Goal: among 14 crystals that contain carbon, one with a static permittivity of 10.8, within 0.3. I run PBEsol in VASP on the candidates one after the other. Earlier calculations give the following minimum direct gaps for the candidates:

| candidate | structure | minimum direct gap (eV) |
|---|---|---|
| SrC2 | I4/mmm | 2.263 |
| CO2 | P4_12_12 | 6.654 |
| LiAlC2O6 | R-3 | 5.276 |
| CO2 | C2 | 7.518 |
| KAsCO | R3m | 3.132 |
| Si5PbC6 | P31m | 2.458 |
| SiSn3C4 | P-43m | 1.712 |
| Na2MgC2O6 | R-3 | 4.519 |
| SiGe3C4 | P-43m | 1.650 |
| HfSi4C5 | I-4 | 1.903 |
| Si7PbC8 | F-43m | 1.502 |
| YAlCO | P6_3mc | 2.111 |
| SiGeSnCO8 | Imm2 | 2.028 |
| AgCNO | R3m | 1.698 |

Among crystals that contain carbon, a larger minimum direct gap has mostly gone with a lower static permittivity in earlier results, so I let that guide the choice.

1. Starting with AgCNO, I get a static permittivity of 6.6.
2. Too low. I moved to Si7PbC8, whose minimum direct gap is smaller (1.502 eV), and got 11.7.
3. To bring the value down I chose SiGe3C4, whose minimum direct gap of 1.650 eV is larger. Its result is 10.9.

That matches 10.8 within tolerance, so I have my crystal.